Ca2ZnCl2O2 (I4/mmm): lattice parameter c against pressure

For Ca2ZnCl2O2 (I4/mmm), the lattice parameter c is to be brought to 13.794 Å within 0.040 Å by choosing the pressure. Runs use PBEsol+D3 in SIESTA. The available settings are 0, 5, 10 and 15 GPa, and no others.

The search begins at 10 GPa, which gives 13.509 Å.

So far the result is too low. It is known that pressure usually shortens the lattice parameters. The search therefore moves to 5 GPa, which gives 13.771 Å. That meets the target of 13.794 Å within the tolerance, so no further runs are needed.